For TiPbSO2 (P4/mmm), the density depends on the pressure. Runs with PBEsol in VASP find the pressure that gives 7.29 g/cm³, within 0.02 g/cm³. The choice of setting is limited to 0, 2.5, 5 and 7.5 GPa.

The first run, at 0 GPa, gives 7.02 g/cm³.

The value is too low. We know that pressure raises the density. So we move to 2.5 GPa. The result is 7.16 g/cm³.

From the last two runs, a straight line puts the target at about 4.8 GPa. At 5 GPa, the closest setting, the run gives 7.29 g/cm³.

This lies within the tolerance. The search is complete after three runs.